We look for a crystal with a minimum direct gap of 1.58 eV, give or take 0.03 eV, among 12 crystals that contain molybdenum. The minimum direct gap is computed for one candidate after another, with PBE+D3(BJ) in VASP. For each candidate, the mean nearest-neighbour distance from earlier calculations is as follows.

```
candidate   structure  mean nearest-neighbour distance (Å)
W2Mo2Te5S3         Pm                                 2.53
Mo4TeSe7           Pm                                 2.54
WMoTe2S2         P3m1                                 2.52
MoAsBr            R3m                                 2.57
Mo4SeS7            Pm                                 2.41
Mo2TeS3          P3m1                                 2.46
WMo2S6           P3m1                                 2.40
Mo2SeS3         P-3m1                                 2.42
WMoSe4             Pm                                 2.53
MoTeSe           C2/m                                 2.59
Mo4SeS7            Cm                                 2.41
Mo2TeSe3       Pmn2_1                                 2.56
```

In earlier results for crystals that contain molybdenum, the ones whose mean nearest-neighbour distance is larger mostly have a minimum direct gap that is smaller, so the mean nearest-neighbour distance is a useful guide here. Our first calculation is for W2Mo2Te5S3 and gives 0.90 eV. Below the target. WMo2S6 has a smaller mean nearest-neighbour distance, 2.40 Å, and gives 1.56 eV. That matches the target of 1.58 eV, and the search ends after two runs.